At which biaxial strain in its plane does the minimum direct gap of WSeS (single layer) reach 2.12 eV, within 0.03 eV? Calculations with PBEsol in FLEUR can answer this. Runs were possible at a fixed set of settings only. These were -2, -1, 0, +1 and +2 %.

The search begins at +2 %, with a result of 1.58 eV.
The first run sat at one end of the range of settings, and its value was too low. That leaves only settings on one side. The next run uses 0 %. It gives 1.84 eV.
A linear estimate from the last two results points to about -2.2 %. We run the closest setting, -2 %, and get 2.14 eV.
The value is within the tolerance. No further runs are needed.